## Which of the crystals that contain tungsten has the wanted effective electron mass

Calculations with LDA in SIESTA 5.4.2, done one candidate at a time, were used to find which of 13 crystals that contain tungsten has an effective electron mass of 0.533 mₑ, within 0.010 mₑ. The structures had been relaxed with rev-vdW-DF2 beforehand.

Known minimum direct gaps from earlier calculations, per candidate:

\begin{tabular}{lr}
\hline
candidate & minimum direct gap (eV) \\
\hline
WMo3O12 (Pm) & 2.15 \\
W2Mo2Te3Se5 (P3m1) & 0.75 \\
WMoTe3Se (Pm) & 0.87 \\
W2Te3Se (C2/m) & 1.01 \\
WMoTe2Se2 (P-6m2) & 0.68 \\
WMoTe4 (P-6m2) & 0.92 \\
WMoO6 (P2\_1/m) & 1.81 \\
WMo3O8 (P-6m2) & 1.29 \\
W3MoTe8 (P-6m2) & 0.89 \\
WMo3Te5Se3 (P3m1) & 0.44 \\
WMoO6 (Pmn2\_1) & 2.10 \\
CrWO6 (P2\_1/m) & 1.49 \\
WMoTe2Se2 (Cm) & 0.99 \\
\hline
\end{tabular}

Earlier results for crystals that contain tungsten show that those with a larger minimum direct gap mostly have a larger effective electron mass. That guides the choice here.

The calculated effective electron mass of CrWO6, the first candidate, is 1.116 mₑ. Above target, so the next candidate has a smaller minimum direct gap: WMo3Te5Se3 at 0.44 eV. It gives 0.473 mₑ. Linear estimate from the last two points: minimum direct gap about 0.54 eV. Nearest candidate left: WMoTe2Se2 (P-6m2) at 0.68 eV. Result: 0.481 mₑ. Too low. Moving to a larger minimum direct gap, I ran WMoTe3Se (minimum direct gap 0.87 eV) and got 0.535 mₑ. The answer is WMoTe3Se, with 0.535 mₑ against a target of 0.533 mₑ, after four runs.